On the choice of share of Sc replaced by In that gives Sc3AlN4 (Pmmm) a desired lattice parameter b

This section follows a search for the share of Sc replaced by In that gives Sc3AlN4 (Pmmm) a lattice parameter b of 4.4633 Å, within 0.0060 Å, the lattice parameter b being calculated with MACE-MPA-0 in MACE. The calculations, however, can be carried out only at the settings 0, 33.3, 66.7 and 100 %, and the answer must therefore be sought among these values.

We begin at 100 %, where the calculation gives 4.5823 Å. The search began at an end of the available settings, where the result proved too high. With every remaining option on the opposite side, the natural next step was 66.7 %, and it produced 4.5577 Å. The last step went the right way but not far enough, so the next run goes further, to 0 %. It gives 4.4602 Å. This meets the target 4.4633 Å within the tolerance, which concludes the search after three runs. Interpolating between the runs, one would reach exactly 4.4633 Å at about 2.1 %.